### Which pressure gives ZnSnO3 (R32) the band gap I want

Goal: a band gap of 1.59 eV for ZnSnO3 (R32), within 0.01 eV, by adjusting the pressure. Calculations: LDA+U, the unnamed code. Runs are possible at 0, 2.5, 5 and 7.5 GPa and at no other settings.

First run: 2.5 GPa, result 1.67 eV. The value is above the target. To see which direction lowers it, I ran 7.5 GPa next and got 1.81 eV. By a straight line through the two latest results the target lies at about -0.4 GPa. At 0 GPa, the closest available, I get 1.59 eV. That is within the tolerance, so the search ends here.